### Choosing from crystals of space group I4/mmm by maximum zone-centre phonon frequency without LO shift

I looked for a crystal among 10 crystals of space group I4/mmm with a maximum zone-centre phonon frequency without LO shift of 417.32 cm⁻¹ within 9.00 cm⁻¹, calculating one candidate at a time with PBEsol in the unnamed code.

Previous calculations provide the volume per atom for all candidates, as follows:

| candidate | volume per atom (Å³) |
|---|---|
| Ti2MoN3 | 9.48 |
| ThRu2Ge2 | 17.85 |
| ThRh2Si2 | 16.72 |
| TiGe3 | 16.51 |
| In3Te2S | 26.97 |
| V3Ni2 | 11.74 |
| NiRu2Si6 | 14.17 |
| Al4Co2RhRu | 12.24 |
| LaRu2Ge2 | 18.33 |
| SrGe4 | 22.23 |

The choice of candidates rests on earlier results for crystals of space group I4/mmm: those with a larger volume per atom mostly have a lower maximum zone-centre phonon frequency without LO shift. For ThRu2Ge2, the first candidate, the result is 290.34 cm⁻¹. Below the target. Al4Co2RhRu has a smaller volume per atom, 12.24 Å³, and gives 415.86 cm⁻¹. This is the crystal in question. The search is finished after two runs.